Adjusting the transverse speed of sound of ScN (rock salt) by share of Sc replaced by Y

Calculations with r2SCAN+rVV10 in VASP are carried out at several settings of share of Sc replaced by Y in order to determine where the transverse speed of sound of ScN (rock salt) reaches 4.7 km/s, within 0.1 km/s. Calculations are available only at the following settings: 0, 25, 50, 75 and 100 %.

Starting at 25 %, the value obtained is 5.7 km/s.

As the value is too high and its dependence on the setting is not yet known, the next run is made at 0 %, with the result 6.3 km/s.

From the last two points, a linear estimate puts the target at roughly 67 %. Using 75 %, the nearest available setting, the calculation gives 5.0 km/s.

Fitting a straight line to the two most recent runs gives an estimate of about 92 %. The nearest setting that can be used is 100 %, where the result is 4.7 km/s.

The deviation from 4.7 km/s is within the tolerance. The search is therefore complete after four runs.